This section finds the biaxial strain in the (0001) plane at which NiS (NiAs type) has a mean nearest-neighbour distance of 2.313 Å, within 0.002 Å. The runs use LDA in SIESTA 5.4.2. Values can be obtained at -2.4, -1.2, 0, +1.2 and +2.4 %, but not in between.

The first run, at 0 %, gives 2.324 Å. So far the value is too high. It is known that stretching a crystal usually moves its atoms apart. The search therefore moves to -1.2 %, which gives 2.313 Å. With this, the target is reached. Two runs were needed in total.